Which of 11 crystals of space group Pm has a maximum zone-centre phonon frequency without LO shift of 360.5 cm⁻¹, within 20.0 cm⁻¹? To find out, the maximum zone-centre phonon frequency without LO shift was calculated for one candidate after another with PET-OMAD-S in UPET. Earlier calculations give the bulk modulus for every candidate, as shown in the following table.

| candidate | bulk modulus (GPa) |
|---|---|
| AlB5Sb3N3 | 75.9 |
| Ga5InAs4N2 | 82.4 |
| In4As3P | 55.5 |
| AlGaIn6P8 | 68.6 |
| SiGe10Sn | 61.6 |
| Si3Ge3Sn2 | 62.1 |
| Al4Ga4SbAs7 | 63.0 |
| Hf3Si5Ge4C4 | 119.9 |
| HfTi2VSi8 | 137.1 |
| Si7GeSn4 | 64.0 |
| KLaAl2As2 | 24.4 |

Earlier results for crystals of space group Pm show that those with a higher bulk modulus mostly have a higher maximum zone-centre phonon frequency without LO shift, and this was used to guide the choice of candidates. First, Hf3Si5Ge4C4 was calculated, and the result is 899.1 cm⁻¹. As this is too high, a crystal with a lower bulk modulus was needed, and Al4Ga4SbAs7, at 63.0 GPa, gives 362.9 cm⁻¹. The result is within the tolerance of the target, which means this is the crystal being looked for. The search took two runs.